## A screen of crystals that contain gallium for a target minimum direct gap

This entry searches 9 crystals that contain gallium for a minimum direct gap of 3.366 eV. A deviation of 0.100 eV is accepted. Each candidate is calculated in turn with GLLB-SC in GPAW. These calculations start from structures relaxed with PBE. The following table lists each candidate with its mean atomic mass.

```
candidate  structure  mean atomic mass (u)
Ga2TeS          Ima2                  74.8
Al2GaP3           Cm                  36.1
AlGaCdS4          P2                  48.2
LiGaTe2        I-42d                  83.0
TaGaO4        Cmc2_1                  52.4
Ga8SbP7           Cm                  56.0
Ga4As3P         Amm2                  66.8
GaInO3      P6_3/mmc                  46.5
Ga2InBiO6         R3                  55.9
```

The choice of candidate follows a rule for crystals that contain gallium. In earlier results, a higher mean atomic mass mostly came with a smaller minimum direct gap. The calculation for Ga2TeS comes first. Its minimum direct gap is 0.485 eV. The value is too low. The search moves to a lower mean atomic mass. For GaInO3, with 46.5 u, the result is 3.397 eV. This is the crystal sought. The search stops after two runs.